Locating a wanted mean nearest-neighbour distance among crystals that contain phosphorus

The task is to find, among 12 crystals that contain phosphorus, the one with a mean nearest-neighbour distance of 2.5338 Å within 0.0400 Å. Calculations with LDA in CP2K treat the candidates one by one.

For every candidate, the mean atomic mass is already known and appears in the table.

| candidate | structure | mean atomic mass (u) |
|---|---|---|
| InBAsP | R3m | 57.9 |
| P3N5 | Imm2 | 20.4 |
| Cd2Sn2AsP3 | C2 | 78.8 |
| In2BSb2P | I-4m2 | 85.8 |
| Y2MgP2Br2 | R3m | 60.6 |
| Ti2P4Se | P-6m2 | 42.7 |
| Al2GaInP4 | Cm | 45.3 |
| AlGa2P3 | P-3m1 | 43.2 |
| Ga5InSb3P3 | Cm | 76.8 |
| Cd3P2 | Pn-3m | 79.8 |
| Ga2BP3 | P3m1 | 40.5 |
| BiSbP2O8 | Pm | 43.4 |

Earlier results for crystals that contain phosphorus show that those with a higher mean atomic mass mostly have a larger mean nearest-neighbour distance. This guides the choice of candidates. The first result, for Ti2P4Se, is 2.3384 Å. The result falls short of the target. The search moves to a higher mean atomic mass and takes InBAsP (57.9 u), which gives 2.1274 Å. The result for InBAsP moves away from the target, against the rule of thumb, so the mean atomic mass does not settle the matter alone. Since the value lies below the target, the search picks Cd3P2, whose mean atomic mass of 79.8 u is higher. It gives 2.6491 Å. The last two results, joined by a straight line, point to a mean atomic mass of about 75.0 u. Ga5InSb3P3 (76.8 u) lies nearest and gives 2.4304 Å. Since the value lies below the target, the search picks Cd2Sn2AsP3, whose mean atomic mass of 78.8 u is higher. It gives 2.5141 Å. The crystal therefore fits the target, which ends the search.